## Which strain along [010] under uniaxial stress gives ZrSnSe2S2 (C2) the wanted uniaxial stress

At what strain along [010] under uniaxial stress does the uniaxial stress of ZrSnSe2S2 (C2) reach 0.142 GPa, within 0.030 GPa? Calculations with PBE in GPAW answer this. Runs are available only at -3, -1.5, +1.5 and +3 %.

The search starts at -1.5 %. The result there is -0.128 GPa. A value that is too low calls for a change of setting. It is known that more stretching needs more tensile stress. This points to +3 %. With +3 %, the value is 0.299 GPa. The last two points, joined by a straight line, meet the target at about +1.3 %. The closest setting on offer is +1.5 %. There the value is 0.140 GPa. The result meets the target within the tolerance. No further runs are needed.

The following table collects the runs discussed above, from first to last.

| strain (%) | uniaxial stress (GPa) |
|---|---|
| -1.5 | -0.128 |
| 3 | 0.299 |
| 1.5 | 0.140 |